### Identifying a crystal with a prescribed Debye temperature among crystals of three elements

This section searches 17 crystals of three elements for one whose Debye temperature equals 313.8 K, allowing a deviation of 20.0 K. Each candidate is calculated separately in VASP 6.6.1 with PBE.

Values of the mean nearest-neighbour distance, obtained in earlier calculations, are available for all candidates and are given below.

```
candidate	structure	mean nearest-neighbour distance (Å)
LaOF	half-Heusler	2.50
WMoC	P2_1/c	2.11
V4CN3	Cmmm	2.04
Na3Li2Cl5	C2/m	2.68
Ga3SbP2	Imm2	2.43
Al4Co3Rh	Im-3m	2.51
WSiC2	R3m	1.94
Sr4P2O	I4/mmm	2.71
SnSiO4	C222_1	1.69
Al5GaN6	R3	1.91
TaNbSi2	P4/mmm	2.57
In3Sb2P	I-4m2	2.75
MoSiC2	P-4m2	1.95
TiNbRu2	Heusler	2.71
LiAgO	P4/mmm	2.10
Al2AsP	P2_13	2.38
GeSiC2	P-4m2	1.93
```

Earlier results for crystals of three elements show that those with a larger mean nearest-neighbour distance mostly have a lower Debye temperature. This tendency guides the choice of candidates here.

The calculation for MoSiC2, taken first, gives 528.3 K. This value is too high, so a crystal with a larger mean nearest-neighbour distance is considered next: Al2AsP, whose mean nearest-neighbour distance is 2.38 Å. It gives 454.3 K. The result is above the target, which points to a crystal with a larger mean nearest-neighbour distance. For TaNbSi2, with a mean nearest-neighbour distance of 2.57 Å, the value obtained is 365.7 K. A straight line through the last two results places the target at a mean nearest-neighbour distance of about 2.68 Å. Of the remaining candidates, Na3Li2Cl5 comes nearest, with 2.68 Å, and it gives 324.4 K. The result matches the target of 313.8 K within the tolerance, so this crystal is identified as the one sought.